### Finding the biaxial strain in the (001) plane that gives ZnSnP2 (I-42d) a target density

The question addressed here is what biaxial strain in the (001) plane gives ZnSnP2 (I-42d) a density of 4.67 g/cm³, to within 0.01 g/cm³. Each step is a calculation with PBEsol+D3(BJ), carried out in GPAW. The available settings are limited to -2, -1, 0, +1 and +2 %.

A first calculation at 0 % returns 4.72 g/cm³. The value so far is too high. Since stretching a crystal usually lowers its density, the next run used +1 %, which gave 4.67 g/cm³. This is within the tolerance of the target, so the search ends here.